**Search for the biaxial strain in the (110) plane at which Zr2NbO6 (I4/mmm) reaches a set density**

The question is at which biaxial strain in the (110) plane the density of Zr2NbO6 (I4/mmm) reaches 6.240 g/cm³, within 0.020 g/cm³. I answer it with PBEsol calculations in Quantum ESPRESSO. The protocol allows runs at 0, +1.2, +2.4 and +3.6 % and at no other settings.

I begin with a run at 0 % and obtain 6.476 g/cm³.

So far the value is too high. It is known that stretching a crystal usually lowers its density. I therefore choose +2.4 % as the next setting and obtain 6.248 g/cm³. The result lies within the tolerance. I end the search after two runs.